At which biaxial strain in the (001) plane does In8Te3Se3S2 (Pm) have a mean nearest-neighbour distance of 2.6726 Å, within 0.0010 Å? This is determined with r2SCAN+D3(BJ) calculations in VASP 6.6.1. The available settings are limited to -1, 0, +1 and +2 %. No other values can be run.

The first run, at 0 %, gives 2.6638 Å. The value is too low. Since stretching a crystal usually moves its atoms apart, the next run uses +2 %, which gives 2.6807 Å. A straight-line estimate gives about +1.0 %. The nearest setting, +1 %, yields 2.6722 Å. The target is met within the tolerance, which ends the search.